**Adjusting the biaxial strain in the (0001) plane to set the volume per atom of LiLa2FeO6 (R-3)**

Calculations at the PBEsol level in VASP were used to locate the biaxial strain in the (0001) plane at which LiLa2FeO6 (R-3) attains a volume per atom of 10.6 Å³, to within 0.1 Å³. Runs can be carried out only at -2.4, -1.2, 0, +1.2 and +2.4 %, with no intermediate settings.

At 0 %, the initial run returns 11.0 Å³. With the current value too high, the choice of the next setting follows from the fact that stretching a crystal usually gives it more volume. Accordingly, -1.2 % is calculated next and yields 10.8 Å³. According to a linear estimate from the last two runs, the target is reached at about -2.4 %. At -2.4 %, the closest available setting, we find 10.6 Å³. The value is within the tolerance, which ends the search.